At which share of Ag replaced by Ni does the lattice parameter a of Al3Ag2 (P-3m1) come to 4.3159 Å, within 0.0200 Å? The search answers this with PBE calculations in the unnamed code. Calculations are available only at 0, 25, 50, 75 and 100 %.

The first run is at 50 %. It gives 4.2208 Å. The value so far is below the target. The direction of change is not yet known. A second run at 0 % gives 4.3970 Å.

A linear estimate gives about 23 %. The run is made at 25 %, as close as the settings allow. The result is 4.3225 Å. This is within the tolerance. The search ends here.